# Crystals of three elements: search for a crystal with the required maximum zone-centre phonon frequency without LO shift

Calculations with r2SCAN in VASP 6.6.1 were run one candidate at a time to find which of 11 crystals of three elements gives a maximum zone-centre phonon frequency without LO shift of 466.9 cm⁻¹ within 20.0 cm⁻¹. The table below records the mean nearest-neighbour distance of each candidate, as obtained in earlier calculations.

| candidate | mean nearest-neighbour distance (Å) |
|---|---|
| Ca3SnO (Pm-3m) | 2.6144 |
| GaMoO4 (Cmmm) | 1.9350 |
| CuAgSe (Cmcm) | 2.4397 |
| Mg2SeS (R-3m) | 2.6484 |
| SnPbSe2 (R-3m) | 3.0348 |
| Ag2PdO2 (Immm) | 2.1395 |
| TiGe2O6 (C2) | 1.7645 |
| KMgAs (P4/nmm) | 2.9622 |
| In4AsP3 (P-43m) | 2.5720 |
| NiRuGe2 (P4/mmm) | 2.5588 |
| La2Se2S (P-6m2) | 2.9163 |

The candidates were ordered using a trend found in earlier results for crystals of three elements: those with a larger mean nearest-neighbour distance mostly had a lower maximum zone-centre phonon frequency without LO shift.

In4AsP3 was calculated first. Its maximum zone-centre phonon frequency without LO shift came out at 314.9 cm⁻¹.

The value was below the target. CuAgSe followed, with a smaller mean nearest-neighbour distance of 2.4397 Å, and yielded 219.2 cm⁻¹.

CuAgSe did not follow the rule of thumb: its result moved away from the target. The mean nearest-neighbour distance alone was therefore not decisive, and further candidates were calculated. With the result too low, the search moved to a smaller mean nearest-neighbour distance: Ag2PdO2 (2.1395 Å), which gave 474.2 cm⁻¹.

The requirement was met, and no further crystals were examined.